# On finding a specified longitudinal speed of sound among crystals that contain lithium

The question is which of 11 crystals that contain lithium has a longitudinal speed of sound of 5.63 km/s, within 0.20 km/s. The longitudinal speed of sound is calculated for one candidate at a time with PET-MAD-S 1.6 in UPET. From earlier calculations, the mean nearest-neighbour distance of the candidates is as follows.

```
candidate    structure  mean nearest-neighbour distance (Å)
Li2SbPO6           R-3                                1.780
Li2Ag3Au3        P-6m2                                2.819
Li6MoO6            R-3                                1.912
Li4Mg8GaAg3      Pm-3m                                2.850
Li2Zn2SbP        P-4m2                                2.551
Li2CdSiS4        I-42m                                2.258
SrLi4Se2Br2     P4/mmm                                2.633
LiTaO3             R3c                                1.933
LiScNCl            R3m                                2.285
Cs2LiBi           Cmcm                                3.355
NaLiTa2O4        P-3m1                                2.153
```

In earlier results for crystals that contain lithium, the mean nearest-neighbour distance and the longitudinal speed of sound mostly move in opposite directions, a larger mean nearest-neighbour distance corresponding to a lower longitudinal speed of sound. This trend directs the search.

For Li2CdSiS4, the first candidate, the calculation gives 5.02 km/s. This is too low, so a crystal with a smaller mean nearest-neighbour distance is taken next: NaLiTa2O4, with a mean nearest-neighbour distance of 2.153 Å. It gives 5.56 km/s. This is the crystal that was looked for, and the search stops here.